## Finding a crystal among crystals that contain indium that has the wanted elastic constant C44

We looked for a crystal with an elastic constant C44 of 21.8 GPa, give or take 2.0 GPa, among 9 crystals that contain indium. Candidates were calculated one by one with r2SCAN+SOC in the unnamed code.

Earlier calculations give the volume per atom of each candidate, listed below.

| candidate | structure | volume per atom (Å³) |
|---|---|---|
| AlIn2Sb3 | P-3m1 | 26.648 |
| InSb | rock salt | 28.272 |
| InP | rock salt | 20.703 |
| Y2InPb5 | I4/mmm | 27.927 |
| InAs | rock salt | 22.921 |
| InN | rock salt | 12.605 |
| Y2Al5In | I4/mmm | 20.007 |
| LaIn3 | Cu3Au type | 27.052 |
| In4PN3 | P-43m | 17.821 |

In earlier results for crystals that contain indium, the ones with a larger volume per atom have mostly had a lower elastic constant C44. We use this to pick the next candidate.

The search begins with Y2Al5In, at 63.4 GPa. That is too high, so next comes a crystal with a larger volume per atom: AlIn2Sb3, at 26.648 Å³. It gives 31.9 GPa. The result is above the target, so the next candidate should have a larger volume per atom. Y2InPb5, with 27.927 Å³, comes out at 21.8 GPa. This is the crystal the search was after, found after three runs.